To find a minimum direct gap of 2.1 eV within 0.1 eV among 11 crystals that contain oxygen, candidates are calculated one at a time with PBEsol in VASP.

Values of formation energy for all candidates, taken from earlier calculations, are as follows.

| candidate | formation energy (eV/atom) |
|---|---|
| MgNb2O6 (P2/c) | -2.77 |
| WMoO6 (Imma) | -2.10 |
| MgSc2HfO6 (R3) | -3.45 |
| Sn3CO8 (R3m) | -1.01 |
| LiAl4Cu3O8 (C2) | -2.15 |
| Cs2TaNbO6 (P4/mmm) | -2.46 |
| LaTaSn2O6 (R-3) | -2.38 |
| CaHfAl2O6 (I-42m) | -3.18 |
| NbNO (P2_1/c) | -1.92 |
| LaYGa2O6 (Fm-3m) | -2.66 |
| SrCaO2 (P-6m2) | -2.82 |

Earlier results for crystals that contain oxygen show that those with a higher formation energy mostly have a smaller minimum direct gap, which guides the choice.

1. For the first candidate, SrCaO2, the minimum direct gap is 3.3 eV.
2. Since the result is too high, we turn to a higher formation energy and take LiAl4Cu3O8 (-2.15 eV/atom). It gives 1.4 eV.
3. From the last two results, a straight line suggests a formation energy of about -2.40 eV/atom. LaTaSn2O6, with -2.38 eV/atom, is nearest among the rest and gives 2.5 eV.

The search ended with no match. The guiding rule and the results so far place the formation energy of the wanted crystal between -2.38 eV/atom and -2.15 eV/atom. No untried candidate lies in this interval. Closest result: LaTaSn2O6, with 2.5 eV.